# Finding a crystal with the wanted density among crystals that contain nitrogen

Using PET-MAD-S 1.6 in UPET 0.3.1, we go through 14 crystals that contain nitrogen one by one, looking for a density of 13.4 g/cm³ within 0.3 g/cm³.

The following table gives the known mean atomic mass of each candidate.

| candidate | mean atomic mass (u) |
|---|---|
| Al2In4As5N (Cm) | 75.16 |
| MgReN2 (P6_3/mmc) | 59.63 |
| Al2Ga3BiN6 (P3m1) | 46.35 |
| InBPN (P3m1) | 42.65 |
| AlGa5As3PN2 (Pm) | 54.95 |
| Al2Ga4Sb2PN3 (Pm) | 54.11 |
| Sc5AlN6 (P31m) | 27.98 |
| HfTi3CN3 (R3m) | 47.02 |
| ZrTaN2 (P-6m2) | 75.05 |
| TaMoN2 (C2/m) | 76.23 |
| TaNb2CN2 (C2) | 67.80 |
| CdGePN (P3m1) | 57.51 |
| Hf4CN3 (Cmmm) | 96.00 |
| AlBSbN (R3m) | 43.39 |

Earlier results for crystals that contain nitrogen show that those with a higher mean atomic mass mostly have a higher density, which helps choose where to look next.

First up is Sc5AlN6, with a density of 3.6 g/cm³.

Below the target. TaMoN2 has a higher mean atomic mass, 76.23 u, and gives 12.1 g/cm³.

Too low a value calls for a higher mean atomic mass. The candidate Hf4CN3, with 96.00 u, is calculated next and gives 13.4 g/cm³.

With that, the crystal we were after is found, after three runs.